**A target band gap among crystals that contain zinc**

There are 10 crystals that contain zinc to choose from. We look for one with a band gap of 1.1 eV, within 0.1 eV, calculating one candidate at a time with revPBE in GPAW 26.7.0. A separate relaxation with r2SCAN supplied the crystal structures.

The following table gives the known mean atomic mass of each candidate.

```
candidate	structure	mean atomic mass (u)
Zn3HgTeSe3	Cm	95.2
ZnCdSe2	P-4m2	83.9
MgZn2CdS4	Amm2	49.5
Zn3HgTe2Se2	Cm	101.2
Zn3SnTe4	P4/mmm	103.2
MgZnCd2Se4	Amm2	78.8
Mg2ZnCd3Te6	C222	101.4
ZnCd2S3	C2	64.4
K4ZnAsP	R3m	46.8
Zn4Cd2SnPbTe8	Pm	114.6
```

Among crystals that contain zinc, a higher mean atomic mass has in earlier results mostly gone together with a smaller band gap. The search draws on this tendency.

A first calculation for MgZn2CdS4 gives a band gap of 2.0 eV. The result exceeds the target. We therefore turn to ZnCdSe2, whose mean atomic mass of 83.9 u is higher. Its value is 0.9 eV. By a linear estimate from the last two results, the target corresponds to a mean atomic mass near 77.6 u. The closest remaining candidate is MgZnCd2Se4 (78.8 u), which yields 1.2 eV. With this result the target is met within the tolerance. This crystal is the answer, and the search took three runs.